### Zr2SiGeO8 (I-4): finding the strain along [100] under uniaxial stress that gives the wanted minimum direct gap

The task: find the strain along [100] under uniaxial stress at which Zr2SiGeO8 (I-4) has a minimum direct gap of 4.04 eV, within 0.01 eV. We use LDA in CP2K 2026.2 for each run. The geometry of each crystal was relaxed earlier, using PBE. The calculations can be done at -1.6, -0.8, 0, +0.8 and +1.6 %. No other settings are available.

At 0 %, the first run gives 3.98 eV.

This is below the target. One point alone shows no direction, so we add a run at −0.8 %. It gives 4.01 eV.

Draw a straight line through the last two results. It hits the target near −1.60 %. We run at −1.6 %, the closest setting we have, and get 4.04 eV.

Good, that is within the tolerance. No more runs are needed.

The table below lists all of these runs, in the order they were made.

| strain (%) | minimum direct gap (eV) |
|---|---|
| 0 | 3.98 |
| −0.8 | 4.01 |
| −1.6 | 4.04 |